Which of 12 crystals of space group Imm2 that contain nitrogen has a band gap of 0.744 eV, within 0.060 eV? Calculations with LDA in VASP answer this, one candidate at a time. The geometries on which these values rest were obtained earlier by relaxation with PBE. Each candidate's mean atomic mass is known beforehand, as the following table shows.

| candidate | mean atomic mass (u) |
|---|---|
| AlB2N3 | 15 |
| ScGaInN3 | 45 |
| ScAlGaN3 | 31 |
| ZrTi2TaVN5 | 49 |
| Hf3Ti3N8 | 57 |
| YScAlN3 | 34 |
| Hf3C3N8 | 49 |
| Ti2WMoCN | 67 |
| ZrHfNbN3 | 67 |
| YSc2In2N5 | 48 |
| Zr3Hf3N8 | 66 |
| Hf3Pb3N8 | 91 |

Earlier results for crystals of space group Imm2 that contain nitrogen show that those with a higher mean atomic mass mostly have a smaller band gap. This guides the choice among the candidates.

For the first candidate, AlB2N3, the band gap is found to be 2.919 eV.

The value is above the target, and the next candidate is therefore Ti2WMoCN, whose mean atomic mass of 67 u is higher. Its result is 0.000 eV.

A straight line through the last two results puts the target at a mean atomic mass of about 54 u. Of the candidates left, Hf3Ti3N8 comes nearest, with 57 u, and it gives 0.767 eV.

The calculation for Hf3Ti3N8 gives 0.767 eV, which meets the target, so Hf3Ti3N8 is the crystal sought.